## How the shear strain between [001] and [110] is chosen to give SrTiO3 (cubic perovskite) a wanted minimum direct gap

Here it is shown how the shear strain between [001] and [110] can be found at which the minimum direct gap of SrTiO3 (cubic perovskite) equals 2.10 eV to within 0.01 eV. Each run is a calculation with PBEsol in VASP. The choice of settings is limited, since a run can be set up only at 0, +1.5, +3 and +4.5 %.

At +3 %, the first run gives 2.03 eV. Here the result lies too low. To find out which way to go, a second run is needed, and it is made at +4.5 %. A value of 1.96 eV is obtained. The next setting is found with a straight line through the last two runs, which meets the target at about +1.5 %. At +1.5 %, the nearest setting available, a value of 2.10 eV is obtained. The difference from the target, 2.10 eV, is now within the tolerance, so the search can be ended.